We look for the biaxial strain in the (001) plane that brings the band gap of NaMgAs (P4/nmm) to 0.843 eV, with a tolerance of 0.005 eV. The calculations use LDA as implemented in FLEUR MaX-R8.1. We used crystal structures relaxed earlier with PBEsol. The choice is restricted to the settings -2, -1, 0, +1 and +2 %, since runs are possible at these values only.

Our first run is at +1 % and gives 0.871 eV.
This is too high, and a single run does not show which way to go, so a second run follows at 0 %. It gives 0.896 eV.
From a linear estimate based on the last two runs, the target lies at about +2.1 %. Running at +2 %, the nearest available setting, yields 0.842 eV.
This is close enough to the target of 0.843 eV, within the tolerance, and the search ends after three runs.